I want to find which of 13 crystals that contain cadmium has a volume per atom of 12.2 Å³, within 0.6 Å³. I calculate the volume per atom for one candidate at a time with PBEsol+U in Quantum ESPRESSO. For each candidate I already have the mean atomic mass:

| candidate | structure | mean atomic mass (u) |
|---|---|---|
| MgCd2O3 | P-3m1 | 49.52 |
| Zn3CdSe4 | P-4m2 | 78.05 |
| MgZn2CdO4 | Amm2 | 41.43 |
| CdS | zinc blende | 72.23 |
| HgCdSe2 | P-4m2 | 117.74 |
| KCdF3 | cubic perovskite | 41.70 |
| ZnCd3S4 | P-43m | 66.36 |
| CdO | zinc blende | 64.20 |
| CdO | wurtzite | 64.20 |
| ZnCdO2 | Cmmm | 52.45 |
| AlCdSbSe | R3m | 85.03 |
| Cd4Se3S | P-43m | 89.83 |
| ZnCd3Te2S2 | Cmm2 | 90.24 |

From what I have seen before for crystals that contain cadmium, the mean atomic mass and the volume per atom tend to rise together. I pick candidates on that basis.

First run: CdO (wurtzite), with a volume per atom of 16.2 Å³. Too high. I moved to MgCd2O3, whose mean atomic mass is lower (49.52 u), and got 11.8 Å³. Close enough to 12.2 Å³. This is the one.